## Searching crystals of space group R-3m for a crystal with the mean nearest-neighbour distance I need

The aim is to find, among 13 crystals of space group R-3m, a crystal whose mean nearest-neighbour distance is 2.1160 Å to within 0.0300 Å. Each candidate is calculated in turn with optB86b-vdW using VASP 6.6.1.

The table below gives the mean atomic mass of each candidate, which is already available.

```
candidate  mean atomic mass (u)
Hf2GaC                    109.7
ZrNbC2                     52.0
ZrGeO4                     38.0
ZrTaC2                     74.0
Sc2Te2Se                   84.8
ZrVC2                      41.5
LuZrN2                     73.6
Zr2FeNi3                   69.1
B                          10.8
GeSnSe2                    87.3
AlIn3N4                    53.4
GaInN2                     53.1
ZrNbO4                     41.4
```

Earlier results for crystals of space group R-3m show that those with a higher mean atomic mass mostly have a larger mean nearest-neighbour distance, which helps guide the choice of the next candidate.

Starting with LuZrN2, the calculation gives 2.3064 Å. As the result lies above the target, the search continues with AlIn3N4, where the mean atomic mass is lower at 53.4 u, and obtains 2.2445 Å. Following a linear estimate based on the last two results, a mean atomic mass near 11.5 u should hit the target. Among the candidates left, B (10.8 u) is nearest and gives 1.7242 Å. A straight line through the last two results puts the target at a mean atomic mass of about 42.9 u. Of the remaining candidates, ZrVC2 comes closest at 41.5 u, and it gives 2.1775 Å. A linear estimate from the last two results points to a mean atomic mass of roughly 37.3 u. The nearest remaining crystal is ZrGeO4 (38.0 u), and its result is 2.1271 Å. This is the one we were after, which ends the search after five runs.